Which of 12 films that contain aluminium had an ionisation energy of 5.098 eV, within 0.050 eV? The ionisation energy was calculated for one candidate at a time with PBE+D3 in VASP 6.6.1. The structures used here had first been relaxed with PBEsol. The band gap of the candidates had been calculated before, and the values appear in the table below.

| candidate | crystal structure | film | band gap (eV) |
|---|---|---|---|
| Al2O3(001) | C2/m | 21.9 Å | 2.8 |
| AlAgS2(11-20) | P3m1 | 15.7 Å | 1.6 |
| AlBP2(11-20) | R3m | 8.8 Å | 0.4 |
| AlIn2Sb2As(11-20) | P3m1 | 8.9 Å | 0.9 |
| AlN(11-20) | wurtzite | 9.3 Å | 3.0 |
| GaAlN2(11-20) | P3m1 | 6.3 Å | 2.3 |
| AlIn4As3P2(100) | I-4m2 | 8.4 Å | 1.2 |
| AlInS3(11-20) | R3c | 12.6 Å | 1.1 |
| Al4GaAs5(100) | I-4 | 18.0 Å | 0.7 |
| AlGaPN(11-20) | P3m1 | 8.7 Å | 0.8 |
| AlGaInSb3(100) | Imm2 | 4.4 Å | 0.9 |
| Al3As2P(11-20) | P3m1 | 9.9 Å | 0.8 |

This rule held for films that contain aluminium in earlier results: those with a larger band gap mostly had a higher ionisation energy. It shaped the order of the search.

The search began with Al4GaAs5(100), which gave 4.950 eV. With the result too low, the next pick was AlIn2Sb2As(11-20), whose band gap was larger at 0.9 eV. It gave 4.789 eV. With AlIn2Sb2As(11-20), the result drifted away from the target, showing that the band gap was not the whole story. The search carried on. With the result too low, the next pick was AlIn4As3P2(100), whose band gap was larger at 1.2 eV. It gave 5.055 eV. With that result, the search had found its crystal after three runs.